Finding a crystal with a target estimated Vickers hardness among crystals that contain aluminium

The task is to find which of 13 crystals that contain aluminium reaches an estimated Vickers hardness of 25.17 GPa ±0.50 GPa. Candidates are run one by one with PET-OMAD-S in UPET.

Here are the candidates with their bulk modulus, taken from earlier calculations:

| candidate | structure | bulk modulus (GPa) |
|---|---|---|
| AlBN2 | Cm | 255 |
| Al3Sb2P | Imm2 | 59 |
| AlIn2As3 | P3m1 | 57 |
| Al2GaP2N | Imm2 | 100 |
| Al2BSb3 | P3m1 | 60 |
| Al4SbAs3 | P3m1 | 62 |
| Al4As3P | I-42m | 71 |
| AlGaIn2As4 | P3m1 | 59 |
| GaAl3N4 | I-42m | 191 |
| AlGaInAs3 | Cm | 60 |
| Al6Sb3AsP2 | Pmm2 | 63 |
| AlP | zinc blende | 83 |
| AlGa2In3Sb6 | C2 | 43 |

For crystals that contain aluminium, previous calculations show bulk modulus and estimated Vickers hardness mostly rising together: a higher bulk modulus, a higher estimated Vickers hardness. The choice follows from that.

First candidate Al4As3P, result 5.64 GPa. Fell short. Next, AlBN2, whose bulk modulus is higher at 255 GPa, gives 24.89 GPa. That is the one, so no further candidates need to be checked.